**Looking among lead-doped crystals for a given change in volume per atom**

The target is a change in volume per atom of 2.7 %, within 0.2 %, and the candidates are 10 lead-doped crystals. Calculations with LDA in the unnamed plane-wave code are run for one of them at a time. Before choosing, we list the distance to the site's neighbours of each candidate, which earlier calculations have already provided.

```
candidate   crystal structure                                                             defect  mean distance to neighbours (Å)
BaTiO3                   Amm2                                         Pb-doped, cell of 40 atoms                             2.79
Ti2NbVO8                   Cm                                         Pb-doped, cell of 36 atoms                             2.40
In2AsP                   P3m1                                         Pb-doped, cell of 36 atoms                             2.71
TaNb2C3                  Immm  Pb-doped, +2% biaxial strain in the (001) plane, cell of 30 atoms                             2.34
GaAs                 wurtzite                                         Pb-doped, cell of 48 atoms                             2.69
PtSn2                fluorite                                         Pb-doped, cell of 24 atoms                             2.86
TiTl4SnF12              P-3m1                                         Pb-doped, cell of 36 atoms                             2.89
KCoO2                  P4/nmm                                         Pb-doped, cell of 32 atoms                             2.07
LaYAl2O6                  R32                                         Pb-doped, cell of 40 atoms                             2.20
ScInCdO4                  R3m                                         Pb-doped, cell of 28 atoms                             2.32
```

For lead-doped crystals, earlier results suggest that where the distance to the site's neighbours is larger, the change in volume per atom is mostly smaller. That points us toward the next candidate.

We start with Pb-doped LaYAl2O6, which gives 5.9 %.

Since the value is too high, we pick a candidate with a larger distance to the site's neighbours. That is Pb-doped GaAs, at 2.69 Å, which yields 2.1 %.

Too low. The next candidate, Pb-doped Ti2NbVO8, has a smaller distance to the site's neighbours of 2.40 Å and gives 3.8 %.

The search closes here without finding the crystal. From what we have computed, and from the rule that steered us, its distance to the site's neighbours ought to lie between 2.40 Å and 2.69 Å. There is, however, no remaining candidate in that range. Of everything tried, Pb-doped GaAs came closest, with 2.1 %.